The question was which of 12 crystals that contain indium had a transverse speed of sound of 2.6 km/s, within 0.1 km/s. We calculated the transverse speed of sound one candidate at a time, with PET-MAD-S 1.6 in UPET.

The table below gave the mean atomic mass of each candidate, known before the search started.

<table>
<tr><th>candidate</th><th>structure</th><th>mean atomic mass (u)</th></tr>
<tr><td>Y2Sc2InN5</td><td>I4/mmm</td><td>45.26</td></tr>
<tr><td>In2Ag2Te3S</td><td>C2</td><td>107.53</td></tr>
<tr><td>In4PN3</td><td>P-43m</td><td>66.53</td></tr>
<tr><td>In6SbAs5</td><td>Pm</td><td>98.77</td></tr>
<tr><td>Al3InSb2As2</td><td>Pmm2</td><td>73.64</td></tr>
<tr><td>Sc2AlIn3N6</td><td>Fmmm</td><td>45.45</td></tr>
<tr><td>MgIn</td><td>R-3m</td><td>69.56</td></tr>
<tr><td>Al2Ga3InAsN5</td><td>P3</td><td>43.58</td></tr>
<tr><td>Al4In2SbAs3P2</td><td>Cm</td><td>62.17</td></tr>
<tr><td>InAuSn2</td><td>P-3m1</td><td>137.30</td></tr>
<tr><td>InBSbAs</td><td>Pm</td><td>80.58</td></tr>
<tr><td>InAuPdPt</td><td>Pmm2</td><td>153.32</td></tr>
</table>

Earlier work on crystals that contain indium had shown that a higher mean atomic mass mostly meant a lower transverse speed of sound, so we chose accordingly.

The search began with MgIn, at 1.8 km/s. That was too low, so the next crystal had a lower mean atomic mass. It was Al2Ga3InAsN5, with 43.58 u, and it gave 4.0 km/s. We drew a straight line through the last two points, which hit the target at a mean atomic mass of about 60.11 u. The closest remaining candidate was Al4In2SbAs3P2 (62.17 u), and it came out at 2.9 km/s. The linear estimate from the last two results gave a mean atomic mass of about 67.24 u for the target. Nearest among the rest was In4PN3, at 66.53 u, with a result of 2.6 km/s. So this was the crystal we had been looking for.